We look for an ionisation energy of 4.169 eV, within 0.070 eV, among 12 films that contain bismuth. Each candidate gets its own PBE calculation in Quantum ESPRESSO 7.5.

We start from earlier calculations of the mean nearest-neighbour distance. The table gives it for every candidate.

| candidate | crystal structure | film | mean nearest-neighbour distance (Å) |
|---|---|---|---|
| BiAsO4(001) | I4_1/a | 11.9 Å | 1.852 |
| InBi(110) | zinc blende | 7.3 Å | 2.959 |
| KBiO3(11-20) | R-3c | 6.0 Å | 2.195 |
| TlBi(110) | zinc blende | 5.0 Å | 2.998 |
| Rb3Bi(0001) | – | 12 Å, Rb at the surface | 3.837 |
| CaMg2Bi2(11-20) | P-3m1 | 4.8 Å | 2.968 |
| AlInBi2(11-20) | R-3m | 4.3 Å | 2.831 |
| BaHfBiSb(11-20) | R3m | 4.4 Å | 3.011 |
| Ga2BiSb(11-20) | R3m | 4.5 Å | 2.682 |
| Bi4PClO4(010) | C2/m | 3.9 Å | 2.248 |
| Ga5BiSb4(11-20) | R3m | 6.6 Å | 2.697 |
| MgSnBi2(11-20) | R3m | 4.8 Å | 2.864 |

Earlier work on films that contain bismuth links mean nearest-neighbour distance to ionisation energy. A larger mean nearest-neighbour distance mostly comes with a lower ionisation energy. The choice of candidates follows this. The first candidate is BaHfBiSb(11-20). Its ionisation energy comes out at 3.988 eV. This is too low. The next candidate should have a smaller mean nearest-neighbour distance. InBi(110), at 2.959 Å, gives 4.158 eV. This crystal is the one we were looking for. The search ends after two runs.